This section looks for the biaxial strain in the (100) plane at which the mean nearest-neighbour distance of CoSbS (Pmn2_1) comes to 2.302 Å (to within 0.003 Å). The calculations use optB88-vdW in VASP 6.6.1. Runs are possible at -3, -2, -1 and 0 % and at no other settings.

Starting at −2 %, we obtain 2.322 Å.

So far the result is too high. Given that stretching a crystal usually moves its atoms apart, the setting on the side indicated is −3 %, and it yields 2.302 Å.

This is within the tolerance of the target, and the search is complete.